Target electron affinity of MoS2 (single layer): search over strain along the line at right angles to a shortest lattice vector under uniaxial stress

At which strain along the line at right angles to a shortest lattice vector under uniaxial stress does the electron affinity of MoS2 (single layer) reach 4.068 eV, within 0.010 eV? This is determined by calculations with PBEsol in GPAW. No settings other than -1.6, -0.8, 0, +0.8 and +1.6 % were considered in the calculations.

The value obtained in the first run, at +0.8 %, is 4.229 eV. As the value is too high and a single run gives no direction, a further run at 0 % is required. It gives 4.177 eV. A straight line through the last two runs reaches the target at about -1.68 %. The nearest available setting is -1.6 %, which gives 4.073 eV. This value lies within the tolerance, so the search was concluded after three runs.